Finding a target minimum direct gap among crystals that contain cadmium

The question is which of these 12 crystals that contain cadmium has a minimum direct gap of 1.352 eV, within 0.060 eV. The minimum direct gap is calculated with PBEsol in the unnamed code, one candidate at a time. The mean atomic mass is already known for every candidate and is listed below.

| candidate | structure | mean atomic mass (u) |
|---|---|---|
| CdHgSnSe3 | P3m1 | 111.4 |
| MgCdH3F | Amm2 | 26.5 |
| MgCdO2 | P3m1 | 42.2 |
| Mg2Zn3CdO6 | P3m1 | 37.8 |
| Mg2ZnCdO4 | P4mm | 36.3 |
| CdZnS2 | P-4m2 | 60.5 |
| Mg3CdTe4 | P-43m | 87.0 |
| MgCdO2 | P4/mmm | 42.2 |
| Ba2CdAs2 | Cmc2_1 | 107.4 |
| Al2Cd3SnO8 | Cm | 45.6 |
| Zn3CdSe2S2 | R3m | 66.3 |
| TaCd2N3 | C2/m | 74.6 |

The choice follows a trend seen in earlier results for crystals that contain cadmium: those with a higher mean atomic mass mostly have a smaller minimum direct gap.

I started with MgCdO2 (P3m1) and got a minimum direct gap of 0.772 eV. Since the value falls short, a candidate with a lower mean atomic mass comes next. That is MgCdH3F (26.5 u), which gives 2.226 eV. Linearly, the last two results point to a mean atomic mass near 35.9 u. The next candidate is Mg2ZnCdO4, whose mean atomic mass of 36.3 u is nearest, and it gives 2.170 eV. The result is above the target, so I moved to a crystal with a higher mean atomic mass, namely Mg2Zn3CdO6 at 37.8 u. It gives 1.318 eV. With this result inside the tolerance, the search is complete after four runs.